# Finding the biaxial strain in the (10-10) plane that gives BN (wurtzite) a chosen maximum zone-centre phonon frequency without LO shift

My aim was to find the biaxial strain in the (10-10) plane for which the maximum zone-centre phonon frequency without LO shift of BN (wurtzite) comes to 1107 cm⁻¹ with an accuracy of 2 cm⁻¹. I did this with PBEsol in the unnamed plane-wave code. Only -0.8, 0, +0.8 and +1.6 % could be used as settings in my runs.

I started at 0 % and got 1117 cm⁻¹. The first result was too high. To see which direction would bring it down, I also calculated at -0.8 % and got 1128 cm⁻¹.

Using the last two runs for a linear estimate, I expected the target at roughly +0.73 %. At +0.8 %, the closest setting I had, the result was 1106 cm⁻¹. Because this result is within the tolerance of the target, I did not need any further runs.